**Search over share of Pt replaced by Ni for a chosen volume per atom of PdPtSi (Amm2)**

This search determined the share of Pt replaced by Ni at which the volume per atom of PdPtSi (Amm2) equalled 13.345 Å³ within 0.080 Å³, using PBEsol in VASP 6.6.1. At no setting other than 0, 33.3, 66.7 and 100 % was a run possible.

The search began at 100 %, where the calculation gave 12.531 Å³. The value from the first run was too low, and that run had already used a setting at the limit of the range. This left settings on one side only. The run with 33.3 % gave 13.543 Å³. The runs at 33.3 % and 100 % enclosed the target. A run at 66.7 %, lying between them, gave 13.159 Å³. The search ended without a matching setting. Between 33.3 % and 66.7 %, which were adjacent, the results bracketed 13.345 Å³ without either lying within the tolerance. The nearest value, 13.159 Å³, belonged to 66.7 %. A straight line through both results crossed 13.345 Å³ near 51 %.